We look for the strain along [100] under uniaxial stress that brings the mean nearest-neighbour distance of Si2N2O (Cmc2_1) to 1.672 Å within 0.001 Å, calculating with PET-OMat-S in UPET. The possible settings for a run are limited to -2, -1, 0, +1 and +2 %, so the answer has to be found among these values.

The first run, at 0 %, gives 1.677 Å. The present result is too high, and stretching a crystal usually moves its atoms apart. This points to −1 % as the next setting. There the value comes out at 1.674 Å. The last two runs, joined by a straight line, point to roughly −1.7 %. The closest setting that can be used is −2 %, and it yields 1.671 Å. This value satisfies the tolerance, so the protocol stops at this point.

The table below lists all runs described above, in the order in which they were carried out.

```
strain (%)  mean nearest-neighbour distance (Å)
0                                         1.677
−1                                        1.674
−2                                        1.671
```